**Screening crystals that contain selenium for a target mean nearest-neighbour distance**

A mean nearest-neighbour distance of 2.63 Å, with a tolerance of 0.02 Å, is to be found among 13 crystals that contain selenium. Each candidate is calculated separately with PBE in VASP. The mean atomic mass is already known for every candidate and is listed below.

| candidate | mean atomic mass (u) |
|---|---|
| Zr4HfSe10 (R-3m) | 88.9 |
| MnCu2SnSe4 (Pmm2) | 77.1 |
| MgZnHg2Te2Se2 (Pmm2) | 113.0 |
| Cu3AsSe4 (I-42m) | 72.7 |
| Mg2Hg4SeS5 (P3m1) | 90.9 |
| ZnCo2Se4 (spinel) | 71.3 |
| HfSiGeSe6 (P2) | 83.7 |
| TaNb2VSe8 (Cmmm) | 87.5 |
| MgHg3SeS3 (Pm) | 100.2 |
| K3CrAgSeO8 (P3m1) | 34.6 |
| TeSe8 (P1) | 84.4 |
| Pb6Se5S (P2/m) | 139.2 |
| TlAg3Se2 (C2/m) | 114.3 |

Among crystals that contain selenium, mean atomic mass and mean nearest-neighbour distance mostly rise together according to earlier results. This trend was used to pick the next candidate. For HfSiGeSe6, taken as the first candidate, 2.36 Å is obtained. Too low a value is obtained, so the search moves to a higher mean atomic mass. MgZnHg2Te2Se2, at 113.0 u, gives 2.66 Å. Too high a value is obtained, so the search moves to a lower mean atomic mass. Mg2Hg4SeS5, at 90.9 u, gives 2.55 Å. A linear estimate from the last two results places the target near a mean atomic mass of 107.0 u. The closest remaining candidate is MgHg3SeS3, at 100.2 u, which gives 2.56 Å. No crystal meeting the criterion was identified in four runs. The required mean atomic mass is estimated to lie between 100.2 u and 113.0 u, judging from the results obtained and the rule followed in the search. None of the candidates not yet computed has a value in that range. The best result was recorded for MgZnHg2Te2Se2: 2.66 Å.